Which of the crystals that contain oxygen has the required band gap

The problem is to find which of 14 crystals that contain oxygen has a band gap of 2.386 eV, within 0.200 eV. The band gap is calculated with PBEsol in VASP, for one candidate at a time. The table below lists the formation energy of the candidates, as obtained in earlier calculations.

| candidate | structure | formation energy (eV/atom) |
|---|---|---|
| MgZnSn2O4 | P3m1 | -1.467 |
| LaLuAl2O6 | I-42m | -3.384 |
| Sc2ZrPbO6 | R32 | -2.909 |
| KBaNbSnO6 | F-43m | -2.510 |
| PdPtTeO | Pmm2 | -0.175 |
| Cd5SnO6 | P31m | -1.075 |
| Li3PO4 | I-42m | -2.471 |
| Ge2SnCO8 | Cmm2 | -1.220 |
| Cu2H3BrO3 | R-3m | -0.794 |
| VNiAsO6 | Cc | -1.545 |
| Sc2AlGaO6 | P-6m2 | -3.087 |
| NbWO5 | I4mm | -2.283 |
| Cu4SO | P-43m | -0.228 |
| SrCaPb2O6 | P4/mmm | -1.618 |

For crystals that contain oxygen, earlier results indicate that the band gap is mostly smaller where the formation energy is higher. The choice of candidate is guided accordingly. The search starts at PdPtTeO, whose calculated band gap is 0.000 eV. The value lies below the target, which points to a crystal with a lower formation energy. For MgZnSn2O4, with -1.467 eV/atom, the result is 0.000 eV. This is too low, so a crystal with a lower formation energy is taken next: Sc2ZrPbO6, with a formation energy of -2.909 eV/atom. It gives 2.334 eV. This meets the requirement, and the search is complete after three runs.